For Cd (hcp), runs with PBEsol in VASP 6.6.1 search for the pressure that brings the c-axis product of resistivity and mean free path to 10.267 ×10⁻¹⁶ Ω m², within 0.070 ×10⁻¹⁶ Ω m². Sampling is restricted to 0, 2, 4 and 8 GPa, with nothing in between.

First run: 0 GPa, giving 10.689 ×10⁻¹⁶ Ω m². Starting from an extreme setting gave a value that was too high. That leaves settings on one side only, and 2 GPa comes next, with a result of 10.225 ×10⁻¹⁶ Ω m². The target of 10.267 ×10⁻¹⁶ Ω m² is met within the tolerance, and the search is complete after two runs. For exactly 10.267 ×10⁻¹⁶ Ω m², interpolation gives about 1.82 GPa.